For WMoSeS3 (P3m1), the biaxial strain in the (0001) plane is sought at which the volume per atom comes to 18.559 Å³, with a tolerance of 0.050 Å³. The runs are PET-MAD-S 1.6+D3(BJ) calculations performed in UPET. The available runs are restricted to -1, 0, +1 and +2 %, and no intermediate settings can be computed.

Starting at +1 %, the calculation returns 18.858 Å³. The current value is too high. It is known that stretching a crystal usually gives it more volume. The search therefore moves to -1 %, which yields 18.206 Å³.

A straight line through the last two runs reaches the target at about +0.1 %. The nearest available setting, 0 %, gives 18.529 Å³. With this result inside the tolerance, the search ends.

The following table collects all runs described above, in chronological order.

| strain (%) | volume per atom (Å³) |
|---|---|
| 1 | 18.858 |
| -1 | 18.206 |
| 0 | 18.529 |